# Searching crystals that contain selenium for a target volume per atom

This search goes through 15 crystals that contain selenium to find one with a volume per atom of 20.54 Å³ within 0.40 Å³. Candidates are calculated one by one using LDA in SIESTA.

Each candidate comes with a known mean atomic mass, listed below.

| candidate | structure | mean atomic mass (u) |
|---|---|---|
| Tl8TeSe4S3 | P3m1 | 135.9 |
| CdAu2GeSe4 | I-42m | 111.9 |
| W4Te3Se5 | P3m1 | 126.1 |
| TiTaSe2S2 | C2/m | 75.1 |
| Zn3CdTe2SeS | P3m1 | 84.3 |
| Al2TeSe | P4/mmm | 65.1 |
| Sn5Te3Se2 | R-3m | 113.4 |
| GaSbTeSe2 | R3m | 95.4 |
| TiTlSeO | Pmm2 | 86.8 |
| SbAsTeSe2 | P2/m | 96.4 |
| GeSn3Se8 | P-3m1 | 88.4 |
| SnSeS | P-3m1 | 76.6 |
| TaPtSe2S2 | C2/m | 99.7 |
| HfSe2 | Pca2_1 | 112.1 |
| Ge8Se5S3 | P2/m | 67.0 |

Among crystals that contain selenium, a higher mean atomic mass mostly goes with a larger volume per atom, according to earlier results. That helps us decide which candidate to try.

For SbAsTeSe2, the first crystal we try, the result is 26.00 Å³.

The value is above the target, so we go to a lower mean atomic mass. Al2TeSe, with 65.1 u, gives 20.72 Å³.

Its value is close enough to 20.54 Å³, which makes it the crystal we wanted. The search took two runs.